## Matching a required Young's modulus within a set of crystals that contain silver

The task is to pick out, from 11 crystals that contain silver, a crystal whose Young's modulus is 135.67 GPa within 2.00 GPa. Candidates are run one after another with PET-OMAD-S in UPET. From previous calculations, the volume per atom of each candidate is as follows.

```
candidate            volume per atom (Å³)
CuAg2Sn (P2_1/m)                     16.7
RbAg3Cl4 (Pm-3m)                     23.5
Al3GaAg4S8 (C2)                      20.7
ScInAg2 (Heusler)                    18.6
Rb2InAgBr6 (Fm-3m)                   32.0
GaCd2AgSe4 (I-42m)                   26.2
Cs2AgBiI6 (P4/mmm)                   43.8
AgSbTe2 (R-3m)                       27.0
Al2CuAg (P2/m)                       14.7
AgTe3 (Im-3m)                        27.4
Mg4Ag4SbAs3 (P-43m)                  20.6
```

Past results for crystals that contain silver: where the volume per atom is larger, the Young's modulus is mostly lower. Choosing candidates on that basis. For RbAg3Cl4, taken first, the calculated Young's modulus is 27.73 GPa. Too low, so next a crystal with a smaller volume per atom: Al2CuAg (volume per atom 14.7 Å³), which gives 134.32 GPa. This crystal meets the target of 135.67 GPa. Search ended after two runs.